Using PBEsol in GPAW 26.7.0, the volume per atom of GaAs (wurtzite) is calculated at several values of the strain along [0001] under uniaxial stress until it comes to 23.136 Å³, within 0.020 Å³. Only the following settings can be run: -0.75, 0, +0.75 and +1.5 %.

Starting at 0 %, the value comes out as 23.011 Å³.

Current value: too low. Because stretching a crystal usually gives it more volume, the search moves toward +0.75 %. Result: 23.123 Å³. Since this lies within the tolerance, the setting is accepted and the search ends.